We want to know at which share of Br replaced by Cl the formation energy of Na3LiBr4 (P-43m) comes to -1.83 eV/atom, allowing a deviation of 0.01 eV/atom. Calculations with PET-OMat-S in UPET give the answer. Calculations are available at 0, 25, 50, 75 and 100 % and at no other settings.

As a starting point, we take 25 %. The result is -1.70 eV/atom. The result lies too high. One point alone does not show the trend, so we add a run at 50 %, which yields -1.77 eV/atom. From the last two runs, a linear estimate gives about 71 %. The run at 75 %, the nearest setting available, yields -1.83 eV/atom. That is close enough to -1.83 eV/atom, and no further runs are needed.